We're looking among 11 crystals that contain germanium for one with a minimum direct gap of 1.04 eV, give or take 0.05 eV. Each candidate is calculated with LDA (VWN) in FLEUR, one after the other. One thing to keep in mind: the structures were relaxed beforehand with a different method, r2SCAN+rVV10.

The mean atomic mass of every candidate is known in advance, so here it is.

```json
[
  {"candidate": "GeBi2Se4 (R3m)", "mean atomic mass (u)": 115.2},
  {"candidate": "GeBi2Te4 (R-3m)", "mean atomic mass (u)": 143.0},
  {"candidate": "Ge2SeS (Pmn2_1)", "mean atomic mass (u)": 64.1},
  {"candidate": "Ge4Te3Se (Pm)", "mean atomic mass (u)": 94.0},
  {"candidate": "Ge3Te2Se (P3m1)", "mean atomic mass (u)": 92.0},
  {"candidate": "GeBiSb3S7 (P3m1)", "mean atomic mass (u)": 72.6},
  {"candidate": "Ge4Se3S (Pm)", "mean atomic mass (u)": 69.9},
  {"candidate": "GeS (P3m1)", "mean atomic mass (u)": 52.3},
  {"candidate": "GeSnSeS (P2_1/m)", "mean atomic mass (u)": 75.6},
  {"candidate": "GeSe (Pnma)", "mean atomic mass (u)": 75.8},
  {"candidate": "CdGeO2 (P4/nmm)", "mean atomic mass (u)": 54.3}
]
```

Earlier results for crystals that contain germanium show that those with a higher mean atomic mass mostly have a smaller minimum direct gap. That gives us a way to choose the next candidate.

First we calculate GeBiSb3S7. The result is 0.44 eV. Too low. We go to a lower mean atomic mass and take GeS, whose mean atomic mass is 52.3 u. That gives 1.58 eV. Fitting a straight line through the last two results gives a mean atomic mass near 61.9 u. We pick Ge2SeS, at 64.1 u, the nearest one left, and get 1.01 eV. That is within the tolerance, so this crystal is the one we were looking for, found after three runs.